Using LDA in VASP, we searched for the thickness of a film with (0001) faces at which the electron affinity of Al2O3 (R-3c) equalled 1.88 eV within 0.01 eV. Only 6.5, 8.6, 10.8 and 12.9 Å were open to calculation, so the answer had to be chosen from among these values.

The search started with a run at 8.6 Å, which gave 1.96 eV. Too high, but one run alone did not reveal which way to move. A run at 10.8 Å followed and gave 1.91 eV.

The last step went the right way but not far enough, so the next run was made further on, at 12.9 Å. It gave 1.88 eV. The value was within the tolerance of the target, which ended the search.